The search concerned 9 crystals that contain aluminium. A formation energy of -0.464 eV/atom, with a tolerance of 0.080 eV/atom, was to be found, and the candidates were calculated one at a time at the PBEsol level with VASP 6.6.1.

From earlier calculations, the following values of volume per atom are available for the candidates.

| candidate | volume per atom (Å³) |
|---|---|
| Al6WO12 (R-3) | 9.10 |
| LaAl3Pd2 (P6/mmm) | 18.21 |
| Al3Sb (I4/mmm) | 19.40 |
| ScAlP2 (P3m1) | 22.94 |
| Ce2AlBiO6 (P4/mmm) | 13.51 |
| AlAgTeS (I2_12_12_1) | 24.91 |
| Mg2ZnAl2Si3N8 (Pm) | 10.52 |
| Nb3Al (Pm-3n) | 16.97 |
| YSc2AlN4 (Fmmm) | 11.44 |

In earlier results for crystals that contain aluminium, candidates with a larger volume per atom mostly showed a higher formation energy as well. The search is directed accordingly.

For Ce2AlBiO6, calculated first, the result was -2.282 eV/atom.

The value falls short of the target. Accordingly, ScAlP2, whose volume per atom is larger at 22.94 Å³, was calculated next and yielded -0.682 eV/atom.

Drawing a straight line through the previous two results pointed to a volume per atom of about 24.22 Å³. Among those left, AlAgTeS (24.91 Å³) was closest. Its result was -0.487 eV/atom.

This crystal is therefore the one that was sought, and the search is ended.